This section determines the biaxial strain in the (001) plane at which the mean nearest-neighbour distance of ZrTi2Mo2N5 (C2/m) reaches 2.080 Å, within 0.001 Å. The question is answered by calculations with PET-OMat-S in UPET. Calculations can be performed only at the following settings: -3, -2, -1 and 0 %.

At 0 %, the first run produces a value of 2.086 Å. It is known that stretching a crystal usually moves its atoms apart. As the value at this stage is too high, the search proceeds to -2 %, which gives 2.074 Å. The last two runs, joined by a straight line, indicate the target at roughly -1.0 %. The closest setting that can be used is -1 %, where the result is 2.080 Å. The result is therefore close enough to the target of 2.080 Å, and the search ends after three runs.